**Finding the strain along [110] under uniaxial stress that gives Cu2HgI4 (I-42m) a chosen minimum direct gap**

For Cu2HgI4 (I-42m), we search for the strain along [110] under uniaxial stress that brings the minimum direct gap to 0.571 eV, accepting any result within 0.005 eV. All runs use PBE in GPAW 26.7.0. Runs are available at -2.4, -1.2, 0, +1.2 and +2.4 % and at no other settings.

At 0 %, the starting point, the calculation yields 0.606 eV. The value lies above the target. One point does not show the direction of change, so we try +1.2 % next and get 0.619 eV. Drawing a straight line through the last two points puts the target near -3.2 %. We run the closest available setting, -2.4 %, and obtain 0.532 eV. Fitting a straight line through the last two runs, we expect the target near -0.8 %. The closest setting available is -1.2 %, and there the result is 0.569 eV. The result is close enough to the target of 0.571 eV, and no further runs are needed.